**Target volume per atom of Ni3S4 (Fd-3m): scan over strain along [111] under uniaxial stress**

The question was at which strain along [111] under uniaxial stress the volume per atom of Ni3S4 (Fd-3m) would come to 14.322 Å³, with a tolerance of 0.010 Å³. Calculations with PBEsol in the unnamed plane-wave code were used to answer it. The available settings were -1.5, 0, +1.5 and +3 %, and no runs were made at other values.

The search began with a run at 0 % and a result of 14.391 Å³. So far the value had been too high. It is established that stretching a crystal usually gives it more volume, so -1.5 % was chosen for the next run, and it gave 14.322 Å³. This met the requirement, and no further runs were made.